The goal is to find the share of Cd replaced by Zn at which the lattice parameter b for CdCuAg (Imma) comes to 5.4865 Å, within 0.0020 Å. I ran PBEsol calculations in VASP at several settings. Keep in mind that runs are only possible at 0, 25, 50, 75 and 100 %, so the answer has to be one of those settings.

The first run, at 75 %, gives 5.4585 Å.

Too low. With only one point it isn't clear which way to move, so I tried 50 % next and got 5.4800 Å.

Still not there, though the change went the right way. The next run, at 0 %, gives 5.4965 Å.

Drawing a straight line through the last two results puts the target at roughly 30 %. The closest available setting, 25 %, gives 5.4902 Å.

So the search ends without a match. The results for 25 % and 50 % bracket 5.4865 Å, but both are outside the tolerance. The nearest is 25 % at 5.4902 Å, and a linear interpolation suggests the target would be reached at about 34 %.